## Which of the crystals that contain aluminium has the Young's modulus we need

The question was which of 11 crystals that contain aluminium has a Young's modulus of 284.3 GPa, to within 10.0 GPa. I calculated the Young's modulus for one candidate at a time with r2SCAN+D4 in the unnamed code. For each candidate, the mean nearest-neighbour distance is known from earlier work, and I've listed it below.

| candidate | structure | mean nearest-neighbour distance (Å) |
|---|---|---|
| Al3BN4 | P-43m | 1.736 |
| GaAlSb2 | R3m | 2.651 |
| AlIn3BiAs3 | Amm2 | 2.618 |
| GaAlSb2 | Pmn2_1 | 2.649 |
| AlGaS3 | R3c | 2.367 |
| Al3BP4 | P-43m | 2.167 |
| Al2GaInO6 | R3 | 1.912 |
| Al3BAs4 | P-43m | 2.262 |
| Al4TeSe2S | P3m1 | 2.469 |
| AlGaTeSe | P3m1 | 2.522 |
| Al4AsP3 | Amm2 | 2.375 |

Earlier results for crystals that contain aluminium show that those with a larger mean nearest-neighbour distance mostly have a lower Young's modulus, and I used that to guide the choice.

1. The first candidate was Al3BAs4, with a Young's modulus of 137.0 GPa.
2. Being below the target, this pointed towards a smaller mean nearest-neighbour distance, so I took Al2GaInO6 next, with a mean nearest-neighbour distance of 1.912 Å, and got 286.0 GPa.

This crystal fits the target, so no further candidates needed checking.